Using rSCAN in VASP 6.6.1, we calculate the volume per atom of 12 crystals that contain sodium in sequence until one reaches 33.840 Å³ within 0.900 Å³. Each candidate's mean atomic mass, known in advance, is given in the table.

| candidate | structure | mean atomic mass (u) |
|---|---|---|
| Na2MgC2O6 | R-3 | 17 |
| NaTlCl3 | Fm-3m | 67 |
| Ba2NaBrO6 | Fm-3m | 47 |
| Ba2NaClO6 | Fm-3m | 43 |
| Ba2NaIO6 | Fm-3m | 52 |
| NaTaN2 | R-3m | 58 |
| Na2PdC2 | P-3m1 | 35 |
| Cs2Na2TeS | P4mm | 79 |
| NaScO2 | R-3m | 25 |
| Na2S | antifluorite | 26 |
| Na3SbSe4 | I-43m | 63 |
| NaCdO2 | P4/mmm | 42 |

Among crystals that contain sodium, previous calculations indicate that those with a higher mean atomic mass tend to have a larger volume per atom. The search uses this trend.

1. The search begins with Ba2NaIO6. Its calculated volume per atom is 14.375 Å³.
2. The value is too low. Next comes Cs2Na2TeS, with a higher mean atomic mass of 79 u, giving 35.187 Å³.
3. To lower the result, the search moves to a lower mean atomic mass with NaTlCl3 (67 u), which gives 33.657 Å³.

This crystal meets the target of 33.840 Å³ within the tolerance, so the search stops here.